Ionisation energy of ZnBeO2 (P3m1) as a function of thickness of a film with (11-20) faces

The question addressed here is at which thickness of a film with (11-20) faces the ionisation energy of ZnBeO2 (P3m1) comes to 7.610 eV within 0.002 eV. Calculations with HSE06@PBE in GPAW 26.7.0 provide the answer. All structures had been relaxed with PBE prior to the calculations reported here. Calculations are available only at the settings 4.5, 5.9, 7.4 and 8.9 Å.

The opening run is made at 7.4 Å and gives 7.477 eV. This value is too low, and a single run does not show which direction to take, so a second run is made at 8.9 Å. It gives 7.432 eV.

Reversing the direction of the last step, the next run at 4.5 Å gives 7.610 eV. This value lies within the tolerance of the target, so the search stops here.